This search goes through 16 crystals that contain lanthanum to find one with a band gap of 2.86 eV, within 0.10 eV. The band gap is calculated for one candidate at a time, using revTPSS in VASP. Here is the mean nearest-neighbour distance of each candidate, taken from earlier calculations.

```
candidate         structure  mean nearest-neighbour distance (Å)
LaAlPb               I4_1md                                2.922
LaLu2YO6                 Pm                                2.214
LaAl2Ge2              P-3m1                                2.666
LaBi              rock salt                                3.299
La2Sn2O7              Fd-3m                                2.157
LaScAl2O6              Imm2                                1.966
LaAl2BiO6             I-42m                                2.025
LaNbO4                P-4m2                                2.165
LaYN2                P4/mmm                                2.555
LaScO3                 R-3c                                2.152
KLaZr2O6             P4/mmm                                2.231
LaB6                  Pm-3m                                1.848
LaAlO3     cubic perovskite                                2.051
LaScAl2O6             P-3m1                                1.938
LaIrGe               I4_1md                                2.671
LaZn3Si2             P6/mmm                                2.646
```

The choice is guided by a trend seen in earlier results for crystals that contain lanthanum: the ones with a larger mean nearest-neighbour distance mostly have a smaller band gap.

1. The first candidate, LaScAl2O6 (Imm2), gives 3.73 eV.
2. That is too high, so we pick a crystal with a larger mean nearest-neighbour distance next: LaNbO4, whose mean nearest-neighbour distance is 2.165 Å. It gives 1.42 eV.
3. From the last two results, a straight line suggests a mean nearest-neighbour distance of about 2.041 Å. Among the remaining crystals, LaAlO3 with 2.051 Å is closest. It gives 3.43 eV.
4. The result is above the target, so we move to a larger mean nearest-neighbour distance and try La2Sn2O7, at 2.157 Å. It gives 2.90 eV.

This is close enough to the target of 2.86 eV, so the search ends with this crystal after four runs.